We want to find the biaxial strain in its plane at which Ga2SeS (single layer) has a mean nearest-neighbour distance of 2.410 Å, give or take 0.002 Å. To do so, we run calculations with PET-OMat-S in UPET. The calculations can only be carried out at a fixed set of settings, namely -2, -1, 0, +1 and +2 %.

Starting at -1 %, the calculation returns 2.420 Å. It is known that stretching a crystal usually moves its atoms apart. Because the result obtained so far is too high, the next run uses -2 %, and it yields 2.409 Å. That result lies within the tolerance, and the search ends here, after two runs. The runs also allow an interpolated estimate: exactly 2.410 Å at about -1.91 %.